Calculations with LDA in GPAW are used to find which of 14 crystals of four elements has an effective hole mass of 2.081 mₑ to within 0.050 mₑ, treating one candidate at a time. Values of the minimum direct gap from earlier calculations are available for all candidates and are collected below.

| candidate | structure | minimum direct gap (eV) |
|---|---|---|
| Al2Cu2Se3S | C2 | 1.2 |
| La2YAlO6 | R-3 | 4.3 |
| YScAl2O6 | I-42m | 3.0 |
| Al3CuAs2S2 | P-4m2 | 1.2 |
| MgZnSi2O6 | R3 | 5.0 |
| Al2InP2N | I-4m2 | 0.3 |
| GaB2As2P | P3m1 | 1.3 |
| AlGaSbAs | P3m1 | 0.3 |
| Mg6Te2SeS3 | P3m1 | 1.3 |
| GaBiSeO6 | P312 | 1.6 |
| Zn3BeSeS3 | P3m1 | 2.4 |
| TaPb2BiO6 | I4/m | 1.7 |
| MgZn2SeS2 | P3m1 | 1.8 |
| AlGaAsP | P3m1 | 1.2 |

The choice of the next candidate is guided by earlier results for crystals of four elements, in which a larger minimum direct gap is mostly accompanied by a larger effective hole mass.

For GaBiSeO6, the first candidate, the result is 0.557 mₑ. This is below the target, so a crystal with a larger minimum direct gap is taken next. The choice is MgZnSi2O6, whose minimum direct gap is 5.0 eV, and it gives 2.096 mₑ. This result, 2.096 mₑ for MgZnSi2O6, satisfies the target, and the search concludes.